The task is to find the biaxial strain in the (001) plane giving ZrN (rock salt) a mean nearest-neighbour distance of 2.275 Å, to within 0.001 Å. Runs are done with PET-OMAD-S in UPET. The available settings are limited to 0, +1, +2 and +3 %.

The first run, at +2 %, gives 2.260 Å. The value is too low, but a single run cannot tell which way to move. At +3 % we get 2.252 Å. A straight line through the last two results meets the target at about +0.1 %, so we run at the nearest available setting, 0 %, and get 2.275 Å. The target, 2.275 Å, is met within tolerance. Search complete.